Finding the biaxial strain in the (0001) plane at which MgGeO3 (R32) reaches a target minimum direct gap

We search for the biaxial strain in the (0001) plane at which the minimum direct gap of MgGeO3 (R32) equals 3.18 eV within 0.02 eV, using PBEsol in SIESTA 5.4.2. Runs can only be done at -2.4, -1.2, 0, +1.2 and +2.4 %. Nothing in between is available.

The search begins at +2.4 %, with a result of 2.69 eV.

Run 1 was at an end of the available range. The value was too low. The search continues on the one remaining side. Setting +1.2 % gives 2.86 eV.

A straight line through the last two runs reaches the target at about -1.1 %. The nearest available setting is -1.2 %, which gives 3.08 eV.

The linear estimate from the last two runs puts the target near -2.3 %. We run at -2.4 %, the closest setting, and obtain 3.17 eV.

This lies within the tolerance, and the search ends.

Below, the runs discussed above are listed in the sequence in which they were performed.

```
strain (%),minimum direct gap (eV)
2.4,2.69
1.2,2.86
-1.2,3.08
-2.4,3.17
```